Which of 9 single layers has an electron affinity of 4.159 eV, within 0.050 eV? The electron affinity is calculated for one candidate at a time with PBEsol in GPAW. Structure relaxation had been done beforehand with PBE+D3(BJ).

Earlier calculations give the band gap of each candidate:

```
candidate  band gap (eV)
PtSnSe4            0.761
ScInS3             0.673
BiSbTe3            0.775
Hf3Se2S4           0.752
ZrHfS4             1.010
PtSnS4             1.241
ScBiS3             2.045
WMo2S6             1.806
BaSnF4             4.156
```

Earlier results for single layers show that those with a larger band gap mostly have a smaller electron affinity. This guides the choice. The search starts with PtSnS4, which yields 4.892 eV. This is too high, so the next candidate has a larger band gap: WMo2S6, at 1.806 eV. It gives 4.133 eV. The result meets the target, so this crystal ends the search.